Target Debye temperature among crystals of space group Imm2 that contain oxygen

One candidate at a time, MACE-MPA-0 calculations in MACE give the Debye temperature of 10 crystals of space group Imm2 that contain oxygen, until one reaches 273.69 K within 20.00 K.

From earlier calculations, the candidates have the following volumes per atom.

| candidate | volume per atom (Å³) |
|---|---|
| LiLaRu2O6 | 11.657 |
| Hf2Ti4TaNbO16 | 11.661 |
| BaTiSnPbO6 | 15.185 |
| Si2GeSnO8 | 9.594 |
| MgZnAl2Ga2O8 | 10.259 |
| ZnCdNiO3 | 13.730 |
| CaMg3CdO5 | 11.455 |
| Si2N2O | 12.471 |
| In4AgAu3O8 | 15.583 |
| Mg2SiH2O5 | 12.040 |

The choice is guided by earlier results for crystals of space group Imm2 that contain oxygen: where the volume per atom is larger, the Debye temperature is mostly lower.

The Debye temperature of Hf2Ti4TaNbO16, the first candidate, comes out as 525.77 K. Since the value exceeds the target, ZnCdNiO3 follows, with a larger volume per atom (13.730 Å³) and a result of 274.68 K. This lies within tolerance, so this crystal is the one sought.